### The surface energy of films that contain indium and selection of a candidate with the target value

A crystal with a surface energy of 1.54 J/m², within 0.05 J/m², was searched for among 16 films that contain indium. To this end, the surface energy was computed with GPAW, using PBEsol, for one candidate at a time.

For each candidate, the mean nearest-neighbour distance obtained in earlier calculations is summarized in the table below.

| candidate | crystal structure | film | mean nearest-neighbour distance (Å) |
|---|---|---|---|
| Sc2Al3InN6(10-10) | P31m | 9.8 Å | 1.9162 |
| YScInN3(110) | I4mm | 7.0 Å | 2.2347 |
| InAg3(10-10) | P-3m1 | 5.2 Å | 2.7797 |
| Ga2InSbAs2(11-20) | P3m1 | 6.3 Å | 2.5219 |
| LiInS2(11-20) | R3m | 3.8 Å | 2.4424 |
| Al2In3As2P3(010) | Cm | 4.1 Å | 2.3935 |
| InAs(10-10) | wurtzite | 3.7 Å | 2.5968 |
| KInTe2(101) | I4/mcm | 8.3 Å | 2.9255 |
| Ga3In2As5(100) | C2 | 13.8 Å | 2.5202 |
| Ga2InAs3(11-20) | P3m1 | 4.1 Å | 2.4472 |
| GaIn4Sb5(100) | Imm2 | 6.8 Å | 2.7504 |
| InSb2P3(11-20) | P-6m2 | 9.2 Å | 2.4993 |
| Sc4InN5(001) | I4/m | 6.8 Å | 2.1887 |
| ScInO3(0001) | R-3 | 14.3 Å | 2.0599 |
| NbInSi2(11-20) | R3m | 3.4 Å | 2.5611 |
| InAlN2(010) | Pna2_1 | 13.3 Å | 1.9306 |

Earlier results for films that contain indium show that those with a larger mean nearest-neighbour distance mostly have a lower surface energy. This trend was used to guide the choice of candidates. Initially, Al2In3As2P3(010) was calculated, and its surface energy was found to be 0.60 J/m². This result is too low, so a crystal with a smaller mean nearest-neighbour distance was chosen next: Sc2Al3InN6(10-10), whose mean nearest-neighbour distance is 1.9162 Å. It gave 1.51 J/m². Agreement within the tolerance was thereby obtained, and the search among the crystals was ended after two runs.